Which of 11 crystals with the Heusler structure has a Fermi velocity of 4.60 ×10⁵ m/s, within 0.20 ×10⁵ m/s? Candidates are calculated one at a time with PBE in GPAW 26.7.0.

The following table gives the volume per atom of every candidate. These values come from earlier calculations.

```
candidate  volume per atom (Å³)
MnNi2Si                   11.58
V2WMo                     14.59
InCo2Ge                   13.95
LiMg2Pt                   16.63
Al2CdPd                   16.78
Li2CuSb                   16.10
LuInAg2                   20.78
LiInAg2                   18.25
AlCo2Mo                   12.80
CaInAu2                   22.01
TiTaRe2                   15.82
```

For crystals with the Heusler structure, earlier results indicate that the Fermi velocity is mostly higher when the volume per atom is larger. This rule guided the next choice.

1. LuInAg2 is calculated first. Its Fermi velocity is 7.73 ×10⁵ m/s.
2. The value exceeds the target. Next is Al2CdPd, whose volume per atom is smaller, at 16.78 Å³. The result is 7.07 ×10⁵ m/s.
3. Too high a value calls for a smaller volume per atom. The next candidate, InCo2Ge with 13.95 Å³, gives 4.65 ×10⁵ m/s.

This is the crystal being searched for, and the search ends after three runs.